Which of 15 crystals that contain nitrogen reaches a minimum direct gap of 2.85 eV, within 0.10 eV? Each candidate is calculated in turn with optB88-vdW in VASP 6.6.1. The geometries come from an earlier relaxation with PBE.

Each candidate's mean atomic mass, known beforehand, is given below.

| candidate | mean atomic mass (u) |
|---|---|
| Zr3Si3N8 (P-6) | 33.57 |
| Si3N4 (P31c) | 20.04 |
| TaNO (P2_1/c) | 70.32 |
| AlGa2N3 (P6_3mc) | 34.74 |
| AlIn2N3 (P6_3mc) | 49.77 |
| AlGa6N7 (C2/m) | 38.81 |
| La3Ti2N3O4 (Immm) | 51.54 |
| ScInN2 (R-3m) | 46.95 |
| La3Ge2N3O4 (Immm) | 55.67 |
| SiGeN2O (Cm) | 28.95 |
| ZnGeN2 (Pna2_1) | 41.51 |
| GaInN2 (Pmc2_1) | 53.14 |
| Al3Ga2BN6 (P3m1) | 26.27 |
| Li2HfN2 (P-3m1) | 44.08 |
| Si3Ge3N8 (Pm) | 29.59 |

The choice is guided by earlier results for crystals that contain nitrogen, in which the minimum direct gap is mostly smaller where the mean atomic mass is higher. The first candidate is TaNO, with a minimum direct gap of 2.16 eV. Since the result is too low, La3Ge2N3O4 is taken next, with its lower mean atomic mass of 55.67 u. It gives 0.69 eV. Against expectation from the mean atomic mass, the result for La3Ge2N3O4 lies further from the target. Further candidates follow. Since the result is too low, Zr3Si3N8 is taken next, with its lower mean atomic mass of 33.57 u. It gives 2.17 eV. A straight line through the last two results puts the target at a mean atomic mass of about 23.42 u. Of the crystals left, Al3Ga2BN6 comes nearest, at 26.27 u, and gives 2.89 eV. With this value inside the tolerance, the search is complete after four runs.